Reaching a target density of states near the Fermi level in Ti2Ag (I4/mmm) through the biaxial strain in the (001) plane

Runs with r2SCAN in the unnamed plane-wave code were used to locate the biaxial strain in the (001) plane at which the density of states near the Fermi level of Ti2Ag (I4/mmm) equals 0.59 states/eV per atom to within 0.01 states/eV per atom. Only -1.5, 0, +1.5 and +3 % are available as settings for the runs.

A first calculation at +3 % returns 0.44 states/eV per atom.

The first result, taken at the outermost setting, was under the target. The search can only move one way from there, so 0 % followed, giving 0.59 states/eV per atom. With 0.59 states/eV per atom at 0 %, the target of 0.59 states/eV per atom is met. The search took two runs.